I search for the share of C replaced by Ge at which the volume per atom of C (diamond) comes to 10.34 Å³, accepting a deviation of 1.00 Å³. Each run is a PET-OMat-S calculation in UPET. For the calculations, I am limited to 0, 12.5, 50, 75 and 100 %.

A first run at 50 % yields 12.19 Å³. Too high. I need a second run to see which way to move, and at 75 % I obtain 17.42 Å³. The last step went the wrong way, so I try 12.5 % on the other side. It gives 7.22 Å³. The results for 12.5 % and 50 % lie on either side of the target of 10.34 Å³, and there is no setting between them. Neither is within the tolerance. The closer one is 50 %, with 12.19 Å³. By linear interpolation the target corresponds to about 36 %.